The task: find the biaxial strain in the (001) plane at which Ba2TiSnO6 (Fm-3m) has a strain normal to the plane of −1.02 %, give or take 0.20 %. Calculations with rigid-ion Morse, run in LAMMPS 22 Jul 2025, will answer it. In this tutorial, the only settings we can run are -2, -1, +1 and +2 %.

The first calculation, at −1 %, gives 1.02 %. So far the value is too high. Since a crystal that is stretched in a plane usually gets thinner across it, the next setting should lie on the side this points to, so we try +1 %. It gives −0.95 %. Since this lies within the tolerance, no further runs are needed.